We look among 15 crystals that contain gallium for one with an effective electron mass of 0.20 mₑ, within 0.01 mₑ. Each candidate is calculated separately with AM05 in SIESTA.

The band gap of every candidate is already known from previous calculations. The values are collected here:

| candidate | band gap (eV) |
|---|---|
| AlGaCu2O4 (P-3m1) | 1.331 |
| Al2GaInSb4 (P-4m2) | 0.498 |
| AlGa2InO6 (R3) | 2.418 |
| Al5GaSb2As4 (P1) | 1.049 |
| Ga8SbAsP6 (Cm) | 0.593 |
| AlGaAu2S4 (I-4) | 0.538 |
| Al2GaBN4 (I-42m) | 2.994 |
| Al6GaAs6N (Cm) | 0.610 |
| LuGaO3 (R3c) | 3.266 |
| GaInTeS2 (Cc) | 1.628 |
| Ga3AlN4 (P3m1) | 2.345 |
| AlGa4As2P3 (R3m) | 1.245 |
| ScGa3O6 (R3) | 3.138 |
| AlGa2N3 (Cm) | 2.591 |
| ScAlGa3InN6 (Cm) | 1.730 |

Previous results for crystals that contain gallium indicate that the effective electron mass is mostly larger when the band gap is larger. That helps us choose among the candidates.

The first candidate is Al2GaInSb4, and its effective electron mass comes out as 0.04 mₑ.

As the value falls short of the target, the next candidate is chosen with a larger band gap. This is ScAlGa3InN6 (1.730 eV), which yields 0.20 mₑ.

This is the crystal that meets the target of 0.20 mₑ, so the search is complete.